# Search over biaxial strain in its plane for the electron affinity of MoTe2 (single layer)

For MoTe2 (single layer), the biaxial strain in its plane giving an electron affinity of 3.93 eV, within 0.01 eV, was sought. The runs used PBE in GPAW. Runs were available for -1, -0.5, 0, +0.5 and +1 %, and only for these.

Starting at 0 %, the calculation returned 3.80 eV. The first value fell short of the target, and a second run at +1 % was needed to find the direction. It gave 3.93 eV. The target was reached at +1 %, with 3.93 eV. The search took two runs.